We wish to determine the thickness of a film with (11-20) faces that brings the work function of ZrHfCO (R3m) to 3.15 eV, to within 0.02 eV. The calculations are made in SIESTA with PBEsol. The calculations can be carried out only at the following settings: 4.9, 6.5, 8.1 and 9.7 Å.

A first calculation is made at 6.5 Å. The result is 2.90 eV. The value is below the target, but one run alone does not show which way to move. A second run at 9.7 Å yields 2.77 eV. Since the last step took us further from the target, we try 4.9 Å, on the opposite side. The result is 3.14 eV. The value agrees with the target of 3.15 eV within the tolerance, which concludes the search after three runs.

All of the calculations described above are gathered below, listed in the order in which they were made.

| thickness (Å) | work function (eV) |
|---|---|
| 6.5 | 2.90 |
| 9.7 | 2.77 |
| 4.9 | 3.14 |